Using Quantum ESPRESSO with PBE, 13 crystals that contain nickel are screened one at a time for a formation energy of −0.1640 eV/atom, within 0.0300 eV/atom.

The mean atomic mass of every candidate is already known and is listed below.

```
candidate           mean atomic mass (u)
CoNiRu (P3m1)                       72.9
Ni2Pd2Si3Ge (Pm)                    60.9
NiPt (P4/mmm)                      126.9
AlNi2As (Pmc2_1)                    54.8
Zr3HfNi7Ge6 (R-3m)                  76.4
CoNi2Ge6 (P-3m1)                    68.0
Co2NiPt (I4/mmm)                    92.9
ZnNi (P4/mmm)                       62.0
Ni2HgSi (P4/mmm)                    86.5
Ni2Cu3Ag3 (P-6m2)                   79.0
Ni2SiGe (P2_1/c)                    54.5
TiNi3 (P6_3/mmc)                    56.0
Sr2NiOsO6 (P4/mmm)                  52.0
```

As earlier results for crystals that contain nickel show, a higher mean atomic mass usually means a higher formation energy. Candidates are chosen with this in mind. Run 1: ZnNi, with −0.2441 eV/atom. Next, CoNi2Ge6, picked for its higher mean atomic mass of 68.0 u because the last value was too low. It returns −0.1665 eV/atom. That matches the target of −0.1640 eV/atom, and the search ends after two runs.